# The search for a specified minimum direct gap among films with (010) faces

The task is to find, among 12 films with (010) faces, a crystal whose minimum direct gap is 0.77 eV, with a tolerance of 0.09 eV. Each candidate is calculated in turn using r2SCAN in the unnamed code. For each candidate, the mean nearest-neighbour distance is already known from previous calculations. These values are collected below.

```
candidate	crystal structure	film	mean nearest-neighbour distance (Å)
OsP2(010)	Pnnm	11.8 Å	2.25
YScInN3(010)	–	7 Å, Y at the surface	2.28
In2O3(010)	Pbcn	8.3 Å	2.10
ZnHg2Te3(010)	Imm2	6.7 Å	2.70
MgZn2O3(010)	Cmc2_1	17.0 Å	1.93
Mg2ZnCdO4(010)	Amm2	16.0 Å	1.97
CdSiN2(010)	Pna2_1	10.0 Å	1.84
ZrGeO4(010)	Cmmm	16.9 Å	1.93
Li3Al2GaO6(010)	C2/m	8.5 Å	1.88
AlGa3P2N2(010)	Cm	3.5 Å	1.95
Cd2Ag3BiO6(010)	C2/m	5.1 Å	2.09
TaVO5(010)	P2_1/m	7.5 Å	1.76
```

Since earlier results for films with (010) faces show the minimum direct gap mostly to be smaller when the mean nearest-neighbour distance is larger, the candidates are chosen with this in mind.

1. The first candidate is CdSiN2(010), whose minimum direct gap comes out as 2.10 eV.
2. That is too high, so the next candidate is a crystal with a larger mean nearest-neighbour distance: In2O3(010), whose mean nearest-neighbour distance is 2.10 Å. It gives 0.79 eV.

This is the crystal that was sought, so the search stops after two runs.